The aim is the pressure that brings the minimum direct gap of KTcO4 (I4_1/a) to 3.24 eV, within 0.02 eV. Calculations with PBE in the unnamed code answer this. Runs exist for 0, 3, 6, 9 and 12 GPa and for no other setting.

At 0 GPa, the first run yields 3.43 eV. With the first run at an end of the range and its value too high, the remaining candidates all lie on one side. 3 GPa comes next and yields 3.31 eV. A straight line through the last two runs reaches the target at about 4.7 GPa. The nearest available setting, 6 GPa, gives 3.23 eV. This meets the target within tolerance, which ends the search.